Target formation energy among crystals that contain titanium

A formation energy of −2.595 eV/atom, within 0.100 eV/atom, is looked for among 16 crystals that contain titanium. Candidates are calculated singly with PBEsol in SIESTA. Values of mean nearest-neighbour distance, known for each candidate from previous calculations, are summarised in the following table.

| candidate | mean nearest-neighbour distance (Å) |
|---|---|
| Ti3VSi2Ge2 (Pmmm) | 2.5728 |
| Ti3Ta3Al2C4 (P3m1) | 2.2507 |
| TiCdP2 (R3m) | 2.3758 |
| TiNbN2 (I4_1/amd) | 2.1212 |
| ZrTiPb2O6 (P4mm) | 2.0552 |
| HfTiC2 (Pmmn) | 2.1986 |
| HfTi2CN2 (C2/m) | 2.1363 |
| TiRuBi2O6 (R-3m) | 2.0673 |
| MgTi2O5 (Cmcm) | 1.8905 |
| Ti5V3Si8 (Cmmm) | 2.5349 |
| TiVGe2 (P-6m2) | 2.6241 |
| ZrTiO4 (P-4m2) | 1.9910 |
| Zr3TiO8 (C222) | 2.0093 |
| TiCdSb2 (R3m) | 2.7645 |
| Ti3Cu5Mo2 (P3m1) | 2.6088 |
| Ti3MoSi4 (Pmmm) | 2.5620 |

Previous calculations on crystals that contain titanium mostly show a higher formation energy for those with a larger mean nearest-neighbour distance. The search was guided accordingly.

The search is started with ZrTiO4. Its formation energy is found to be −3.300 eV/atom. Since the value is too low, a larger mean nearest-neighbour distance is looked for. HfTi2CN2 (2.1363 Å) is chosen and gives −1.792 eV/atom. Following a straight line through the last two results, a mean nearest-neighbour distance of about 2.0589 Å should fit. ZrTiPb2O6, with 2.0552 Å, is the nearest remaining and gives −2.565 eV/atom. The target of −2.595 eV/atom is met within the tolerance, so this crystal is the one that was looked for.